A crystal with a target maximum zone-centre phonon frequency without LO shift among crystals of space group R3m

A maximum zone-centre phonon frequency without LO shift of 791 cm⁻¹, within 20 cm⁻¹, is the target. The 11 candidates are crystals of space group R3m, and each is calculated individually with optB88-vdW in SIESTA 5.4.2.

The table below lists the volume per atom for each candidate. The values come from earlier calculations.

```json
[
  {"candidate": "SiSnC2", "volume per atom (Å³)": 13.702},
  {"candidate": "Cd2AsI", "volume per atom (Å³)": 33.062},
  {"candidate": "GaInS2", "volume per atom (Å³)": 25.047},
  {"candidate": "Zn4TeSe3", "volume per atom (Å³)": 24.708},
  {"candidate": "PdPtS2", "volume per atom (Å³)": 18.087},
  {"candidate": "ScSbTeSe2", "volume per atom (Å³)": 27.619},
  {"candidate": "MoTeS", "volume per atom (Å³)": 21.930},
  {"candidate": "Hg2TeSe", "volume per atom (Å³)": 33.478},
  {"candidate": "GaBN2", "volume per atom (Å³)": 8.902},
  {"candidate": "Cd2AsCl", "volume per atom (Å³)": 29.043},
  {"candidate": "Cd2TeSe", "volume per atom (Å³)": 32.775}
]
```

Earlier results for crystals of space group R3m point to a relation between volume per atom and maximum zone-centre phonon frequency without LO shift. A larger volume per atom mostly comes with a lower maximum zone-centre phonon frequency without LO shift. The search is guided by this relation. The first candidate, ScSbTeSe2, gives 245 cm⁻¹. Being below the target, this calls for a candidate with a smaller volume per atom. GaBN2, at 8.902 Å³, gives 1058 cm⁻¹. A straight line through the last two points indicates a volume per atom of about 15.049 Å³, and SiSnC2, whose volume per atom of 13.702 Å³ is the nearest among the rest, returns 782 cm⁻¹. This crystal is therefore the one that was sought.